**Search over strain along [11-20] under uniaxial stress for a set band gap of MgCdSeS (P3m1)**

The question is which strain along [11-20] under uniaxial stress brings the band gap of MgCdSeS (P3m1) to 1.61 eV, within 0.01 eV. Calculations with PBEsol in ABINIT answer it. Runs are possible only at 0, +1.2, +2.4 and +3.6 %.

The first run, at +2.4 %, gives 1.53 eV. The result lies below the target. With one point, the trend is unknown. The next run, at +3.6 %, gives 1.49 eV. Fitting a straight line to the last two points puts the target at about 0.0 %. The run at 0 %, the nearest option, gives 1.61 eV. This is within the tolerance. The search ends.